Determination of the biaxial strain in the (0001) plane at which MgZn3O4 (P3m1) attains a prescribed volume per atom

It is asked at which biaxial strain in the (0001) plane the volume per atom of MgZn3O4 (P3m1) reaches 11.738 Å³, within 0.020 Å³. The question is answered by calculations with r2SCAN in VASP 6.6.1. The settings open to calculation are restricted to -2, -1, 0, +1 and +2 %.

A first calculation is made at 0 %, giving 11.860 Å³. The value obtained so far is too high. Since stretching a crystal usually gives it more volume, the next run is made at -2 %, which gives 11.620 Å³. A linear estimate from the last two runs places the target at about -1.0 %. The run is therefore made at -1 %, the nearest available setting, and yields 11.742 Å³. Since this falls within the tolerance, the search is complete, three runs having been made.